Our question is this: which pressure brings the band gap of Sr2AlSbO6 (Fm-3m) to 3.08 eV, to within 0.06 eV? To find out, we run calculations with PBE in VASP. The available settings are 0, 5, 10, 15 and 20 GPa, and runs can only be done at these values.

For a start, we try 0 GPa, which gives 1.85 eV. Here is what we know so far: the first run used the end of the range, and its value is too low. The remaining settings all lie on one side of it. Trying 10 GPa next, we get 2.49 eV. Following a straight line through the last two runs, the target should be at about 19.2 GPa. So we try 20 GPa, the nearest available setting, and get 3.04 eV. This falls within the tolerance, so the search is finished.